The pressure that brings the mean nearest-neighbour distance of BaO (rock salt) to 2.704 Å ± 0.004 Å is sought, using PBEsol in VASP. Only the following settings are available for runs: 0, 2, 4 and 8 GPa.

The first run, at 0 GPa, gives 2.745 Å.

Pressure usually brings the atoms closer together. As the value is too high, 4 GPa is the next setting to try. It gives 2.703 Å.

With this result inside the tolerance, the search ends. It took two runs.